Question: at which pressure does the longitudinal speed of sound of BP (zinc blende) reach 11.8 km/s, within 0.1 km/s? The answer is obtained from PBEsol calculations in Quantum ESPRESSO 7.5. Calculations are available only at 0, 5, 10 and 20 GPa.

Starting at 0 GPa, the value obtained is 11.4 km/s.
The value from the first run, taken at the outermost setting, was too low. This left one side of the range open, and 10 GPa was tried next, with the result 11.8 km/s.
This meets the target within the tolerance. No further runs were made.